Among 13 crystals that contain fluorine, a crystal with a density of 3.533 g/cm³ within 0.100 g/cm³ is sought. The density is calculated for one candidate at a time, with PBE in SIESTA.

The mean atomic mass is already known for each candidate and is listed below.

```json
[
  {"candidate": "BaSrF4 (Fd-3m)", "mean atomic mass (u)": 50},
  {"candidate": "GaTlF4 (I-4m2)", "mean atomic mass (u)": 58},
  {"candidate": "LiPF6 (R-3)", "mean atomic mass (u)": 19},
  {"candidate": "YAlF6 (P4/mmm)", "mean atomic mass (u)": 29},
  {"candidate": "Cs2NaBiF6 (Fm-3m)", "mean atomic mass (u)": 61},
  {"candidate": "Cs2AuF4 (I4/mmm)", "mean atomic mass (u)": 77},
  {"candidate": "CrF2 (P2_1/c)", "mean atomic mass (u)": 30},
  {"candidate": "InH2F (P4/mmm)", "mean atomic mass (u)": 34},
  {"candidate": "HfGaP2F (P-6m2)", "mean atomic mass (u)": 66},
  {"candidate": "Na2LiAlF6 (Fm-3m)", "mean atomic mass (u)": 19},
  {"candidate": "BaSnF6 (R-3)", "mean atomic mass (u)": 46},
  {"candidate": "ScCuF4 (R-3m)", "mean atomic mass (u)": 31},
  {"candidate": "CsMgF3 (cubic perovskite)", "mean atomic mass (u)": 43}
]
```

A trend is known from earlier results for crystals that contain fluorine: a higher mean atomic mass mostly goes with a higher density. It is applied here to guide the choice.

For YAlF6, the first candidate, a density of 2.871 g/cm³ is obtained. With the result too low, BaSnF6 is calculated next, as its mean atomic mass of 46 u is higher. The value obtained is 4.972 g/cm³. The last two results, joined by a straight line, point to a mean atomic mass of about 34 u. The candidate InH2F, with 34 u, lies closest and gives 3.546 g/cm³. This result is close enough to 3.533 g/cm³, and the crystal is taken as the one sought. In total, three runs were made.